At which strain along [001] under uniaxial stress does the density of Co2SiGe (P2_1) reach 8.03 g/cm³, within 0.01 g/cm³? Calculations with r2SCAN in the unnamed code answer this. The available settings are -1.2, 0, +1.2 and +2.4 %, and no other values can be run.

A first run is made at 0 %, and it gives 8.07 g/cm³. It is known that stretching a crystal usually lowers its density. Since the value so far is too high, this points the search toward +1.2 %, and that setting gives 8.03 g/cm³. Since this value lies within the tolerance, no further run is needed.